Target: a bulk modulus of 31 GPa, within 3 GPa, from a pool of 12 crystals that contain lead. Each run covers one candidate, using PET-OMAD-S in UPET 0.3.1. For each candidate, the volume per atom from earlier calculations is as follows.

| candidate | volume per atom (Å³) |
|---|---|
| AgPb3 (Cu3Au type) | 26.76 |
| Si14GePb (P-42m) | 21.12 |
| V10SiPbB4 (I422) | 11.68 |
| Y6GaPbB2 (P4/mmm) | 24.29 |
| Ca3PbS4 (Pm-3m) | 23.36 |
| Ge9Pb (Cm) | 24.38 |
| Pb6TeSe2S3 (C2/m) | 27.87 |
| Ti2CdPb (Imma) | 18.92 |
| Pb2TeS (R-3m) | 29.43 |
| Pb4TeSe2S (P3m1) | 36.00 |
| Ba3PbTe4 (Pm-3m) | 39.93 |
| TlPbI3 (cubic perovskite) | 47.02 |

For crystals that contain lead, earlier results mostly pair a larger volume per atom with a lower bulk modulus. Candidates are picked with this in mind.

We start with Ca3PbS4, which gives 59 GPa. Above target, so we choose a larger volume per atom. Pb2TeS (29.43 Å³) gives 48 GPa. A straight line through the last two results puts the target at a volume per atom of about 38.81 Å³. Of the candidates left, Ba3PbTe4 comes nearest with 39.93 Å³, and it gives 32 GPa. Target met: Ba3PbTe4 yields 32 GPa, using three runs in total.